Searching crystals that contain zinc for a target minimum direct gap

Which of 10 crystals that contain zinc has a minimum direct gap of 0.5 eV, within 0.1 eV? We calculate the minimum direct gap one candidate at a time with PBE in FLEUR MaX-R8.1. All calculations start from structures relaxed with PBEsol. Below is the mean atomic mass for all candidates, known before the search starts.

```
candidate              mean atomic mass (u)
LiZnAs (half-Heusler)                  49.1
MgZn3O4 (P4/mmm)                       35.6
ZnSiAs2 (I-42d)                        60.8
ZnTe (P6_422)                          96.5
Zn4Te3Se (P-4m2)                       90.4
ZnSiO3 (R32)                           28.3
Li2ZnO2 (P-3m1)                        22.3
Sr2ZnN2 (I4/mmm)                       53.7
Mg5ZnO6 (P31m)                         23.6
MgZnTl2H6 (Fm-3m)                      50.4
```

Among crystals that contain zinc, a higher mean atomic mass has mostly gone with a smaller minimum direct gap in earlier results. We use that to guide the choice.

Our first calculation is for MgZn3O4 and gives 2.6 eV. Being too high, this points towards a higher mean atomic mass. The candidate ZnTe, with a mean atomic mass of 96.5 u, gives 0.5 eV. This crystal meets the requirement, which finishes the search after two runs.